This exercise finds the share of S replaced by Se giving YS (rock salt) a density of 5.284 g/cm³, within 0.060 g/cm³. All runs are PBEsol calculations in Quantum ESPRESSO. The choice of settings is limited to 0, 25, 50, 75 and 100 %.

A first run at 50 % returns 5.530 g/cm³. Too high, but a single point does not tell the direction. The second run, at 100 %, gives 6.061 g/cm³. Fitting a straight line to the last two results puts the target near 27 %. The run at 25 %, the nearest setting, gives 5.245 g/cm³. This meets the target of 5.284 g/cm³ within the tolerance, and the search stops.

For reference, the runs described so far appear below in the order they were made.

```
share replaced (%)  density (g/cm³)
50                            5.530
100                           6.061
25                            5.245
```